The aim was a basal-plane Drude plasma energy of 3.797 eV for ZrH2 (I4/mmm), with a tolerance of 0.010 eV, reached by varying the pressure. All runs were done in Quantum ESPRESSO at the PBEsol level. Runs were available for 0, 4, 8 and 12 GPa, and only for these.

A first run was made at 0 GPa. It gave 3.686 eV.

Next came 8 GPa, which gave 3.899 eV. It was chosen because the first run, made at an extreme setting, had given a value that was too low, leaving settings on one side only.

A linear estimate from the last two runs put the target at about 4.2 GPa. The run was made at 4 GPa, the closest setting available, and gave 3.794 eV.

Since this met the target within the tolerance, the search was complete after three runs.